Candidates among crystals of three elements with a prescribed minimum direct gap

Which of 14 crystals of three elements has a minimum direct gap of 5.74 eV, within 0.20 eV? Candidates were calculated one after another with mBJ in VASP 6.6.1. Structural relaxation had been carried out beforehand with r2SCAN. Already known for all candidates, the mean atomic mass is shown below.

| candidate | structure | mean atomic mass (u) |
|---|---|---|
| AlIn5N6 | P-4m2 | 57.1 |
| HfSnO3 | cubic perovskite | 69.0 |
| Sn2Pb3S5 | C2/m | 101.9 |
| Sr3Nb2O8 | R-3m | 44.4 |
| Al3As2P | Cmc2_1 | 43.6 |
| Li2CO3 | P6_3/mmc | 12.3 |
| Si7SnC8 | F-43m | 25.7 |
| CaMgO2 | Pmmn | 24.1 |
| Hf3GeO8 | P-43m | 61.3 |
| SrSnO3 | P6_3mc | 50.9 |
| ZnCd4Se5 | I-4m2 | 91.0 |
| Cd6SeS5 | P3m1 | 76.1 |
| MnGeO3 | R-3 | 35.1 |
| ZnTlF3 | cubic perovskite | 65.4 |

The choice of the next candidate was based on earlier results for crystals of three elements, in which a higher mean atomic mass mostly accompanies a smaller minimum direct gap.

With ZnCd4Se5 as the first candidate, the minimum direct gap is 2.00 eV. With the value below the target, we turned to Sr3Nb2O8, whose mean atomic mass is lower at 44.4 u, giving 5.71 eV. No other candidates were needed, because this crystal meets the target of 5.74 eV within the tolerance.